Dependence of the minimum direct gap of Cd2SeS (P3m1) on strain along [0001] under uniaxial stress

This search addresses the strain along [0001] under uniaxial stress at which Cd2SeS (P3m1) attains a minimum direct gap of 0.637 eV (tolerance 0.006 eV), using VASP 6.6.1 at the PBE level. The accessible settings were limited to 0, +1, +2 and +3 %, and no intermediate values were considered.

An initial run at 0 % yields 0.673 eV.

The value from the first run at an extreme setting was found to be too high, which left settings on one side only. +2 % was taken next and gave 0.594 eV.

A linear estimate from the last two runs places the target near +0.9 %, so the closest available setting, +1 %, is used next and yields 0.634 eV.

The tolerance is therefore satisfied, and the search was completed after three runs.